### Search among films with (10-10) faces for a crystal with a given ionisation energy

We search 9 films with (10-10) faces for an ionisation energy of 4.600 eV, within 0.040 eV, with one PBE+D3 calculation in SIESTA per candidate. The structures had been relaxed with PBEsol before these calculations. From earlier calculations, the candidates have the following band gaps.

\begin{tabular}{lrrr}
\hline
candidate & crystal structure & film & band gap (eV) \\
\hline
AlGa4N5(10-10) & – & 14 Å, Al at the surface & 1.81 \\
Ga4InN5(10-10) & – & 14 Å, In at the surface & 0.63 \\
AlN(10-10) & wurtzite & 13.5 Å & 2.83 \\
GaN(10-10) & – & 14 Å, Ga at the surface & 1.76 \\
SiC(10-10) & P6\_3mc & 10.7 Å, H-capped & 2.59 \\
AlInO3(10-10) & P6\_3/mmc & 5.6 Å & 1.56 \\
Ga4BN5(10-10) & – & 14 Å, B at the surface & 1.97 \\
CdTe(10-10) & P3\_121 & 9.1 Å & 0.71 \\
GaP(10-10) & wurtzite & 13.3 Å & 1.34 \\
\hline
\end{tabular}

For films with (10-10) faces, earlier results indicate that the ionisation energy is mostly higher where the band gap is larger. This guides the choice. The search begins with SiC(10-10), with an ionisation energy of 5.037 eV. This is too high, so a crystal with a smaller band gap follows: AlGa4N5(10-10) (1.81 eV), which gives 5.360 eV. The result for AlGa4N5(10-10) runs against the rule of thumb and lies further from the target, so more than the band gap matters. We continue. Since the result is too high, we turn to a smaller band gap and take Ga4InN5(10-10) (0.63 eV). It gives 4.579 eV. It is thus the crystal sought, identified after three runs.